Among 11 crystals that contain arsenic, we look for one with a Young's modulus of 55.3 GPa, to within 1.0 GPa. Candidates are calculated one after another with PET-OMAD-S in UPET 0.3.1.

Table: formation energy for each candidate, taken from earlier calculations.

| candidate | formation energy (eV/atom) |
|---|---|
| Zr4AsN3 (Pm-3m) | -1.3012 |
| AlGa3Sb2As2 (Pmm2) | -0.2062 |
| In6Sb3AsP2 (P31m) | -0.0938 |
| GaIn3Sb2As2 (P-4m2) | -0.1368 |
| Al3InSb2As2 (P-4m2) | -0.2013 |
| In3SbAsP (Imm2) | -0.1324 |
| Al2SbAs (P-3m1) | -0.1066 |
| ZnGa4As4S (R3m) | -0.3937 |
| Al2InAsP2 (I-4m2) | -0.3930 |
| Y2GaSn2As (Amm2) | -0.6894 |
| AlGaIn2Sb2As2 (Pc) | -0.1737 |

The choice of candidate rests on a trend from earlier results for crystals that contain arsenic. Those with a higher formation energy mostly show a lower Young's modulus.

First comes AlGa3Sb2As2, whose Young's modulus is 81.4 GPa. This is too high, so the next candidate has a higher formation energy: Al2SbAs, at -0.1066 eV/atom. It gives 73.9 GPa. Above the target: the next choice is In6Sb3AsP2, with a higher formation energy of -0.0938 eV/atom, giving 55.6 GPa. Its value matches the target of 55.3 GPa within the tolerance, so this is the crystal we were looking for.